Screening crystals of space group P4_2/mnm by formation energy

Goal: find which of 11 crystals of space group P4_2/mnm has a formation energy of -0.8873 eV/atom, within 0.0900 eV/atom. We calculate the formation energy one candidate at a time with PBEsol in VASP. Earlier calculations give the mean nearest-neighbour distance for all candidates, collected in this table.

```
candidate	mean nearest-neighbour distance (Å)
WS2	2.36
Nb2WO6	2.00
NbO2	2.01
HfNi4As2	2.39
AlSb	2.66
Ta2PdO6	2.00
WSe2	2.48
HfNi4P2	2.29
WO2	1.97
LuCo4P2	2.31
Ga3Co	2.34
```

The choice is guided by earlier results for crystals of space group P4_2/mnm, where a larger mean nearest-neighbour distance mostly came with a higher formation energy.

Starting with HfNi4As2: -0.5596 eV/atom. Too high, so we chose LuCo4P2, with a smaller mean nearest-neighbour distance of 2.31 Å. It gives -0.8529 eV/atom. So this crystal is the one the search was after. Done after two runs.